Finding the biaxial strain in the (0001) plane that gives Si11Sn (R3) the wanted mean nearest-neighbour distance

The task is to find the biaxial strain in the (0001) plane that brings the mean nearest-neighbour distance of Si11Sn (R3) to 2.399 Å, within 0.002 Å, using SevenNet-l3i5 in SevenNet 0.13.0. Here the choice is fixed in advance: a run is possible at 0, +1.5, +3 and +4.5 % and at no other setting.

At +3 %, the first calculation comes out at 2.410 Å. Here is the reasoning. The value is too high, and stretching a crystal usually moves its atoms apart. Following that, we pick 0 % and get 2.383 Å.

A linear estimate from the last two runs points to about +1.8 %. Taking the nearest available setting, +1.5 %, we get 2.398 Å. Here the result is inside the tolerance, and the search is done after three runs.